BP (zinc blende): finding the strain along [001] under uniaxial stress that gives the wanted band gap

We calculate the band gap of BP (zinc blende) with LDA in GPAW at several values of the strain along [001] under uniaxial stress, and stop when it reaches 0.96 eV within 0.01 eV. At present the workflow accepts just the settings 0, +0.8, +1.6 and +2.4 %.

At 0 %, the first calculation yields 1.15 eV. At the outermost setting the first run gives a value that is too high. The remaining candidates all lie on one side, and the next run, with +0.8 %, gives 1.08 eV. A linear estimate from the last two runs puts the target near +2.17 %. We run the nearest available setting, +2.4 %, and get 0.96 eV. The result matches 0.96 eV within the tolerance, and the search stops after three runs.

We list the runs from this report in the table below, keeping the order in which they were made.

```
strain (%)  band gap (eV)
0                    1.15
0.8                  1.08
2.4                  0.96
```